Out of 9 crystals of space group Cm, we look for a crystal whose minimum direct gap comes to 0.546 eV, allowing 0.060 eV. Its minimum direct gap is computed candidate by candidate with PBEsol in FLEUR MaX-R8.1. Before these calculations, the crystal structures had been relaxed with a different method, namely PBE.

For each candidate, the mean atomic mass is known in advance, as shown in the following table.

```
candidate,mean atomic mass (u)
Y2ScInN4,49.20
SiGeN2O,28.95
ScGa5N6,39.80
AlGa3O6,33.21
AlGa2InO6,37.72
MgSn5O6,59.49
ScInN2,46.95
AlIn3O6,46.74
Hg2Pb2Te3Se,159.67
```

For crystals of space group Cm, earlier results suggest that the mean atomic mass and the minimum direct gap tend to move in opposite directions: a higher mean atomic mass mostly comes with a smaller minimum direct gap. This guides the choice of candidates. Our first calculation is for AlGa2InO6, and it returns a minimum direct gap of 1.670 eV. That result is too high, so a crystal with a higher mean atomic mass comes next: MgSn5O6, whose mean atomic mass is 59.49 u. It gives 1.623 eV. Since the value lies above the target, we turn to a crystal with a higher mean atomic mass, namely Hg2Pb2Te3Se with 159.67 u, and obtain 0.558 eV. With that, the search is over, since this crystal matches the target within the tolerance after three runs.